The aim is a strain normal to the plane of 1.07 % for AlAs (wurtzite), within 0.20 %, by changing the biaxial strain in the (0001) plane. Each setting was calculated with MACE-MPA-0+D3(BJ), using MACE 0.3.16. One thing to be aware of is that the setting cannot be varied freely. Runs are possible at -3, -1.5, +1.5 and +3 % and at no other values.

I started at +1.5 %, which gives -0.99 %. The current result is too low, and a crystal that is stretched in a plane usually gets thinner across it. Putting those two together, the next setting to try was -1.5 %. It gave 1.01 %. Since this is within the tolerance, the search is finished, with two runs in total.